## Adjusting the pressure to reach a set lattice parameter a in Ba2TaBiO6 (P4/mmm)

To establish the pressure that gives Ba2TaBiO6 (P4/mmm) a lattice parameter a of 4.175 Å (tolerance 0.007 Å), a series of PBE calculations was performed with VASP. Runs are available at 0, 4, 8 and 16 GPa and at no other settings.

An initial calculation at 0 GPa returned 4.321 Å. It is known that pressure usually shortens the lattice parameters. With the current value too high, the search moved to 8 GPa, where the result was 4.242 Å. From a linear estimate through the last two runs, the target should be reached at roughly 14.8 GPa. At 16 GPa, the closest accessible setting, the value was 4.176 Å. With this value inside the tolerance, the search was concluded.